Among 8 crystals of space group Imm2, one with a minimum direct gap of 3.49 eV is sought. The tolerance is 0.10 eV. Calculations use PBEsol in the unnamed plane-wave code and cover one candidate per run. The mean nearest-neighbour distance of each candidate is known from earlier calculations. The values are listed below.

```
candidate  mean nearest-neighbour distance (Å)
SiGeSnCO8                               1.5779
LuYGa2O6                                2.0085
Al2In3P5                                2.4193
Al2In3As5                               2.5094
Al2In3Sb5                               2.7125
K4HfCO6                                 1.9414
SiGe5                                   2.4183
AlGa2N3                                 1.9095
```

Earlier results cover crystals of space group Imm2. Within this group, the minimum direct gap is mostly smaller when the mean nearest-neighbour distance is larger. This trend guides the next choice. The first candidate is Al2In3Sb5. Its minimum direct gap comes out as 0.31 eV. The value lies below the target. So the next candidate should have a smaller mean nearest-neighbour distance. K4HfCO6 is chosen, at 1.9414 Å. Its result is 3.49 eV. The tolerance is met. This crystal is the result of the search.